The aim here is to find the share of Cu replaced by Ag at which CuPSe (Pnma) has a Poisson's ratio of 0.327, within 0.002, using PET-OMat-S calculations in UPET 0.3.1. Only the settings 0, 25, 50, 75 and 100 % are available for runs in this workflow.

A first calculation at 25 % returns 0.341.

The value is above the target. With only one point, the direction is not yet known, so the next run is at 50 %, giving 0.351.

The last step went the wrong way, so the next run is at 0 %, on the other side. It gives 0.327.

With this value inside the tolerance, the workflow finishes.